Which of 13 crystals of space group R-3m has a band gap of 1.383 eV within 0.080 eV? To answer this, candidates were calculated one after another using RPBE as implemented in Quantum ESPRESSO. Structural relaxation had been carried out with PBEsol before the present calculations.

The candidates and their known mean atomic mass are as follows.

```
candidate,mean atomic mass (u)
GaN,42
Zr4WC5,61
GaP,50
Sc2AlInN4,36
Lu2Y,146
CuScO2,35
LiYS2,40
NaVSe2,58
TiTaSi2,71
Hf4WC5,96
BaSrMnWO6,56
LiScS2,29
LiGaS2,35
```

Earlier results for crystals of space group R-3m show that those with a higher mean atomic mass mostly have a smaller band gap, and this trend was used to guide the choice of candidates.

The first candidate is LiScS2, for which the band gap comes out at 1.503 eV.

Since the result is too high, a candidate with a higher mean atomic mass was selected, namely CuScO2 (35 u), which gives 2.252 eV.

The result for CuScO2 moved away from the target, contrary to the rule of thumb, so the mean atomic mass is evidently not the only factor. Being above the target, this result points to a higher mean atomic mass. TiTaSi2, with 71 u, was therefore calculated next and gives 0.000 eV.

A linear estimate from the two most recent results places the target near a mean atomic mass of 49 u. The nearest remaining candidate is GaP, with 50 u, which yields 0.857 eV.

The last two results, connected by a straight line, point to a mean atomic mass of around 37 u. Of those remaining, Sc2AlInN4 lies nearest at 36 u and yields 1.450 eV.

The search thus ends with this crystal, whose value agrees with the target of 1.383 eV within the tolerance.